Task: among 12 crystals that contain lead, find one with a minimum direct gap of 2.55 eV, within 0.10 eV. Method: PBE. Program: VASP. One candidate per run.

For each candidate, earlier calculations provide the formation energy. These values are listed below.

```
candidate	structure	formation energy (eV/atom)
Sc2ZrPbO6	Pmn2_1	-2.9626
Zr2TiPb3O9	Amm2	-2.4318
SrPbO3	Cmcm	-1.7172
MgNb2Pb3O9	P-3m1	-2.1166
Cs2BaPbCl6	P4/mmm	-1.9117
CdPb4Te4Se	R3m	-0.4056
ScTaPb2O6	P4/mmm	-2.3382
SiGePbO6	P2	-1.5899
BaZr2PbO6	Pmm2	-2.8940
Pb6TeSe2S3	P4/mmm	-0.5075
Cd3Pb3Te4Se2	P3m1	-0.3664
Si5PbC6	P31m	0.0712
```

The choice uses a trend seen before in crystals that contain lead. Crystals of this kind with a higher formation energy mostly have a smaller minimum direct gap. The first candidate, Pb6TeSe2S3, gives 0.22 eV. Too low. So the next candidate has a lower formation energy. This is BaZr2PbO6, at −2.8940 eV/atom. Result: 3.54 eV. A linear estimate places the target near a formation energy of −2.1824 eV/atom. The next candidate is MgNb2Pb3O9 (−2.1166 eV/atom), the closest of those remaining, with a result of 2.65 eV. It meets the target of 2.55 eV within the tolerance. The search stops after three runs.